Matching a desired c-axis lattice thermal conductivity at 300 K within crystals that contain phosphorus

The aim is to identify, from 12 crystals that contain phosphorus, a crystal whose c-axis lattice thermal conductivity at 300 K equals 32 W/(m K) with a tolerance of 1 W/(m K). Candidates are calculated one after another with PET-OMat-S+D3(BJ) in UPET. For each candidate, the Debye temperature is already available from earlier calculations and is reported below.

```
candidate          elastic Debye temperature (K)
Al4Sb2AsP (I-42m)                         341.63
GaInBP3 (P3m1)                            328.98
CsCdP (P4/nmm)                            188.66
Mg2PI (R-3m)                              326.94
GaInP2 (P3m1)                             336.24
Al2GaAsP2 (I-4m2)                         434.79
Al2BAsP2 (I-4m2)                          519.45
CsZnP (P-6m2)                             234.07
Ga2AsP (P-4m2)                            362.81
Ga4In3P7 (R3m)                            342.77
KCdP (P4/nmm)                             243.75
Al2InAsP2 (I-4m2)                         371.54
```

The choice of candidates is guided by the observation, from earlier results for crystals that contain phosphorus, that a higher Debye temperature tends to coincide with a higher c-axis lattice thermal conductivity at 300 K.

For the first candidate, Al4Sb2AsP, the calculated c-axis lattice thermal conductivity at 300 K is 25 W/(m K). Since the result lies below the target, the next candidate should have a higher Debye temperature. The choice is Ga2AsP (362.81 K), giving 32 W/(m K). The target is met by Ga2AsP, at 32 W/(m K), after two runs.